Using HSE06 in VASP, we calculate the lattice parameter a of 11 crystals of space group I4/mcm that contain oxygen one at a time until one reaches 5.53 Å, within 0.01 Å.

The known mean atomic mass of each candidate is shown below.

\begin{tabular}{lr}
\hline
candidate & mean atomic mass (u) \\
\hline
TiZnO3 & 32 \\
SnPbO3 & 75 \\
SrZrO3 & 45 \\
SrHfO3 & 63 \\
CaSnO3 & 41 \\
ZrZnO3 & 41 \\
CaTiO3 & 27 \\
SrTiO3 & 37 \\
CaZrO3 & 36 \\
ZnSnO3 & 46 \\
CdTiO3 & 42 \\
\hline
\end{tabular}

The choice of candidates is guided by earlier results for crystals of space group I4/mcm that contain oxygen, in which a higher mean atomic mass usually came with a larger lattice parameter a.

Starting with SnPbO3, we obtain a lattice parameter a of 5.71 Å. This is too high, so a crystal with a lower mean atomic mass is chosen next: SrHfO3, with a mean atomic mass of 63 u. It gives 5.73 Å. Contrary to the expected tendency, SrHfO3 lies further from the target. The mean atomic mass alone does not decide the outcome, and we continue. As the value is too high, the next candidate should have a lower mean atomic mass. For ZnSnO3, with 46 u, the calculation gives 5.53 Å. Since this result falls within the tolerance, this is the crystal that was sought, found after three runs.